We look for a longitudinal speed of sound of 6.467 km/s, within 0.100 km/s, among 13 crystals that contain magnesium. The candidates are calculated one after the other with SevenNet-0, run in SevenNet 0.13.0.

Earlier calculations provide a useful starting point. The table lists the mean nearest-neighbour distance of every candidate.

| candidate | structure | mean nearest-neighbour distance (Å) |
|---|---|---|
| MgZn2CdO4 | Cm | 2.025 |
| Mg2HfSiO6 | R3 | 1.899 |
| KMgF3 | cubic perovskite | 2.195 |
| MgCu3O4 | P3m1 | 1.964 |
| Mg3Si2Ge2SnN8 | P1 | 1.892 |
| Mg3CdO4 | Cm | 2.018 |
| MgSiO3 | Imm2 | 1.819 |
| Mg3CdO4 | P3m1 | 2.014 |
| MgMnSe2 | Fd-3m | 2.735 |
| Mg2SnSe3 | P-3m1 | 2.819 |
| MgHfTiO5 | Amm2 | 1.968 |
| MgZnSeS | P3m1 | 2.424 |
| Mg2ZnCd3S6 | P2/m | 2.534 |

We can make use of earlier results for crystals that contain magnesium. In those, the mean nearest-neighbour distance and the longitudinal speed of sound mostly move in opposite directions, so a larger mean nearest-neighbour distance points to a lower longitudinal speed of sound.

Our first calculation is for MgZnSeS. The longitudinal speed of sound is 4.795 km/s.

That is too low, so next we pick a crystal with a smaller mean nearest-neighbour distance: MgHfTiO5, at 1.968 Å. It gives 6.469 km/s.

The result lies within the tolerance, so we have found the crystal we wanted after two runs.